## Screening crystals that contain magnesium for a target minimum direct gap

Which of 14 crystals that contain magnesium has a minimum direct gap of 3.4 eV, within 0.2 eV? To find out, the minimum direct gap is calculated with revPBE+D3(BJ) in CP2K, one candidate at a time. The geometry of each crystal came from an earlier relaxation with PBEsol, a method other than the one used for the values here. Each candidate comes with a known mean atomic mass, collected in the table below.

| candidate | structure | mean atomic mass (u) |
|---|---|---|
| MgZnCdO3 | P3m1 | 41.68 |
| Mg3H2Cl4 | I4/mmm | 24.08 |
| MgCd3Se2S2 | Amm2 | 72.95 |
| MgSiO3 | C2/m | 20.08 |
| Mg2SeS | R-3m | 39.91 |
| Sr3MgHF7 | Amm2 | 35.10 |
| MgHg2SeS2 | I-4m2 | 94.76 |
| MgSnO3 | R-3 | 38.20 |
| MgO | wurtzite | 20.15 |
| KNaMgF4 | I4mm | 23.20 |
| MgZnO2 | Pmc2_1 | 30.42 |
| MgAl2O4 | spinel | 20.32 |
| Lu2MgO4 | I4/mmm | 62.61 |
| Mg2Zn3CdO6 | R3 | 37.76 |

For crystals that contain magnesium, previous calculations show that those with a higher mean atomic mass usually have a smaller minimum direct gap, and the search makes use of this trend. The calculation begins with MgCd3Se2S2 and returns 1.3 eV. The value lies below the target. A lower mean atomic mass is needed, and MgZnCdO3, with 41.68 u, gives 0.2 eV. The result for MgZnCdO3 does not follow the rule of thumb and ends up further from the target. Clearly the mean atomic mass is not everything, and the search proceeds. Being too low, the result points towards a lower mean atomic mass, so MgO is tried next. Its mean atomic mass is 20.15 u, and it yields 3.4 eV. That falls inside the tolerance, so this is the crystal the search set out to find.